This search goes through 15 carbon interstitials to find one with a defect formation energy of 2.10 eV, within 0.20 eV. The defect formation energy is calculated with MACE-MPA-0 in MACE 0.3.16, one candidate at a time.

Here is the maximum shift of a host atom of every candidate, taken from earlier calculations:

```
candidate,crystal structure,defect,max. shift of a host atom (Å)
Ti4CN3,P4/mmm,"C interstitial, cell of 33 atoms",1.083
Hf5C4N,R-3m,"C interstitial, cell of 31 atoms",0.610
Cd,hcp,"C interstitial, cell of 37 atoms",0.224
Ti,hcp,"C interstitial, cell of 37 atoms",0.056
NiSi2,fluorite,"C interstitial, cell of 25 atoms",0.595
TiNb2Al9,C2/m,"C interstitial, cell of 37 atoms",0.105
Ti2AlN,P6_3/mmc,"C interstitial, cell of 33 atoms",0.138
Al3Cu2,P-3m1,"C interstitial, cell of 31 atoms",0.317
Hf2CO,R-3m,"C interstitial, cell of 29 atoms",2.038
PtSnTe4,P2/m,"C interstitial, cell of 25 atoms",1.227
Nb6CN2,P-3m1,"C interstitial, cell of 37 atoms",0.158
AuPd,R-3m,"C interstitial, +0.75% biaxial strain in the (0001) plane, cell of 33 atoms",0.077
Si4GeC,P3m1,"C interstitial, cell of 25 atoms",0.575
TiAl6W,P4/mmm,"C interstitial, cell of 33 atoms",0.178
Y2BiO2,I4/mmm,"C interstitial, −0.75% biaxial strain in the (001) plane, cell of 26 atoms",0.379
```

For carbon interstitials, earlier results show a common pattern: when the maximum shift of a host atom is larger, the defect formation energy is mostly higher as well. Let's use that to pick candidates.

Starting with the C interstitial in Ti4CN3, the calculation yields 4.96 eV.

The value lies above the target. A crystal with a smaller maximum shift of a host atom is therefore next: the C interstitial in TiAl6W, whose maximum shift of a host atom is 0.178 Å. It gives 1.16 eV.

A straight line through the last two results puts the target at a maximum shift of a host atom of about 0.402 Å. Among the crystals left, the C interstitial in Y2BiO2 comes nearest (0.379 Å), and it gives 2.86 eV.

Next, we draw a straight line through the last two results. It meets the target near a maximum shift of a host atom of 0.289 Å, so we take the C interstitial in Al3Cu2, the closest remaining candidate at 0.317 Å, and get 1.99 eV.

Here we have found the crystal we wanted, after four runs.